Aim: find the biaxial strain in the (0001) plane at which the density of Al3GaO6 (R3) reaches 4.43 g/cm³, within 0.02 g/cm³. Calculations with PBE in VASP answer this. The choice of setting is limited to -2.4, -1.2, 0, +1.2 and +2.4 %.

First run at 0 %. Result: 4.51 g/cm³.

The value is too high. We know that stretching a crystal usually lowers its density. So we move to +1.2 %. The result is 4.43 g/cm³. This matches 4.43 g/cm³ within the tolerance. The search stops after two runs.